## Matching a required density within a set of crystals that contain platinum

For 15 crystals that contain platinum, the aim is to find one with a density of 3.8 g/cm³ (tolerance 0.4 g/cm³). The density was obtained one candidate at a time, using PBEsol in VASP 6.6.1.

Values of mean atomic mass are known in advance for all candidates and are shown below.

```json
[
  {"candidate": "Na2PtI6", "structure": "Fm-3m", "mean atomic mass (u)": 111.4},
  {"candidate": "CoPtGe2", "structure": "P2_1", "mean atomic mass (u)": 99.8},
  {"candidate": "AlAgPtRu", "structure": "P4_2/mmc", "mean atomic mass (u)": 107.8},
  {"candidate": "MnAgPtGe", "structure": "F-43m", "mean atomic mass (u)": 107.6},
  {"candidate": "Na2PtCl6", "structure": "Fm-3m", "mean atomic mass (u)": 50.4},
  {"candidate": "Ta2PtRu", "structure": "I4/mmm", "mean atomic mass (u)": 164.5},
  {"candidate": "Pt8Si7Ge", "structure": "Pm", "mean atomic mass (u)": 114.4},
  {"candidate": "Co3Pd2PtO6", "structure": "C2/m", "mean atomic mass (u)": 56.7},
  {"candidate": "Al3NiPtRu", "structure": "C2/m", "mean atomic mass (u)": 72.6},
  {"candidate": "Co4NiPt2", "structure": "C2/m", "mean atomic mass (u)": 97.8},
  {"candidate": "Co2Pt2SiSn3", "structure": "Pm", "mean atomic mass (u)": 111.5},
  {"candidate": "NbPt", "structure": "R-3m", "mean atomic mass (u)": 144.0},
  {"candidate": "SrCaZrPtO6", "structure": "Pmmm", "mean atomic mass (u)": 51.0},
  {"candidate": "Fe2CoNi2Pt3", "structure": "Fmm2", "mean atomic mass (u)": 109.2},
  {"candidate": "Co4Ni3PtB4", "structure": "Amm2", "mean atomic mass (u)": 54.2}
]
```

Previous results on crystals that contain platinum were used as a guide. For these, a higher mean atomic mass has mostly been accompanied by a higher density. Co4NiPt2 was calculated first and gives 13.6 g/cm³. As the result is above the target, Na2PtCl6 was chosen next for its lower mean atomic mass (50.4 u). This gives 3.5 g/cm³. This is therefore the crystal that was being looked for, with the target of 3.8 g/cm³ met within tolerance.